Finding a target elastic constant C11 among crystals with the Heusler structure that contain tin

We search 15 crystals with the Heusler structure that contain tin for one whose elastic constant C11 equals 250.22 GPa within 8.00 GPa. Each candidate requires a calculation with MACE-MPA-0, carried out in MACE 0.3.16. The table below lists the mean nearest-neighbour distance of every candidate, taken from earlier calculations.

| candidate | mean nearest-neighbour distance (Å) |
|---|---|
| CuRu2Sn | 2.69 |
| CoRu2Sn | 2.67 |
| CuAu2Sn | 2.87 |
| MnRh2Sn | 2.73 |
| Au2PdSn | 2.89 |
| CoAu2Sn | 2.84 |
| HfRu2Sn | 2.77 |
| NiAg2Sn | 2.82 |
| CoAg2Sn | 2.83 |
| AuPd2Sn | 2.83 |
| FeRu2Sn | 2.70 |
| Ni2AuSn | 2.68 |
| Ag2AuSn | 2.94 |
| MgNi2Sn | 2.67 |
| LiAg2Sn | 2.88 |

The choice is guided by earlier results for crystals with the Heusler structure that contain tin, which show that those with a larger mean nearest-neighbour distance mostly have a lower elastic constant C11. We begin with NiAg2Sn, which gives 81.27 GPa. Too low. We move to a smaller mean nearest-neighbour distance and take CoRu2Sn, whose mean nearest-neighbour distance is 2.67 Å. The result is 251.89 GPa. This crystal is therefore the one that was sought, and the search ends here.